This section reports on a search for the biaxial strain in the (001) plane at which TiWO5 (Pm) attains a density of 6.008 g/cm³, with a tolerance of 0.020 g/cm³. All runs use PET-OMat-S in UPET 0.3.1. It should be noted that results can be obtained only at -2, -1, 0, +1 and +2 %.

The initial run was made at 0 % and produced 5.975 g/cm³. Because stretching a crystal usually lowers its density, a value that is too low indicates which side of the range to pursue. The run at -2 % was chosen on that basis and yields 6.134 g/cm³. Since the target falls between the values obtained at -2 % and 0 %, an intermediate setting, -1 %, was chosen next. The result was 6.062 g/cm³. The search ends without a setting that satisfies the tolerance. The target of 6.008 g/cm³ falls between the results for the adjacent settings -1 % and 0 %, and both remain outside the tolerance. Of these, 0 % comes closest, giving 5.975 g/cm³. A straight line between the two results would reach the target at about -0.4 %.